In-plane stress of AlCu (P4/mmm) as a function of biaxial strain in the (110) plane

Calculations with PBEsol in SIESTA 5.4.2 determine the biaxial strain in the (110) plane at which the in-plane stress of AlCu (P4/mmm) comes to −5.56 GPa, within 0.50 GPa. The available settings are limited to -2, -1, +1 and +2 %.

The search starts at +2 %, which gives 4.62 GPa.

It is known that more stretching needs more tensile stress. The value so far being too high, −1 % was chosen next and gave −2.75 GPa.

A linear estimate points to roughly −2.1 %, so the next run is at the nearest setting, −2 %. It gives −5.87 GPa.

This is within the tolerance. The search ends after three runs.